The question is at which pressure the lattice parameter a of SrSc2PbO6 (P4/mmm) reaches 4.1035 Å, within 0.0040 Å, and MACE-MPA-0 calculations in MACE 0.3.16 are used to find it. Runs are only possible at 0, 3, 6 and 9 GPa, so the answer has to come from one of those settings.

At 0 GPa, the first result is 4.1367 Å. Because pressure usually shortens the lattice parameters, a result that is too high points toward 6 GPa. Running that setting gives 4.0763 Å.

A linear estimate from the last two results points to roughly 3.3 GPa. Running at 3 GPa, the nearest setting to that, gives 4.1052 Å. That is within the tolerance of the target, so the search stops here.

All of the runs mentioned so far are collected below, in the order in which they were made.

\begin{tabular}{lr}
\hline
pressure (GPa) & a (Å) \\
\hline
0 & 4.1367 \\
6 & 4.0763 \\
3 & 4.1052 \\
\hline
\end{tabular}